In this section I try to find which of 11 crystals of three elements has a maximum zone-centre phonon frequency without LO shift of 319.5 cm⁻¹ to within 30.0 cm⁻¹, calculating the maximum zone-centre phonon frequency without LO shift of one candidate after another with PBEsol in VASP 6.6.1.

The mean atomic mass of every candidate is already known and is listed in the table below.

```
candidate	structure	mean atomic mass (u)
CsCuCl2	P4/nmm	67
In3AgO2	R-3m	81
B2PN	I-42d	17
HgAs2O6	P-31m	50
AlBN2	Cm	16
Ta2WN3	P-6	98
HfSiO4	I4_1/amd	45
CdSnO3	R-3	56
BaPd2Sb2	P4/mmm	119
AgAuS	Cmcm	112
AlGa4Sb5	Imm2	91
```

For crystals of three elements, earlier results indicate that a higher mean atomic mass usually goes together with a lower maximum zone-centre phonon frequency without LO shift. This helped in deciding which candidate to try. The first calculation was done for In3AgO2, and the result is 477.6 cm⁻¹. This is too high, so the next candidate should have a higher mean atomic mass: Ta2WN3, with a mean atomic mass of 98 u, which gives 670.0 cm⁻¹. This does not fit the rule of thumb, since the result for Ta2WN3 is further from the target, which means that more than the mean atomic mass is involved, and the search continues. Since the result is too high, I chose a crystal with a higher mean atomic mass next, namely BaPd2Sb2 (119 u), and it gives 189.1 cm⁻¹. From a linear estimate based on the last two results, the target lies at a mean atomic mass of about 113 u. I therefore chose AgAuS, the nearest remaining candidate with 112 u, which gives 301.0 cm⁻¹. This value is sufficiently close to the target, so this crystal is the one the search was aiming for.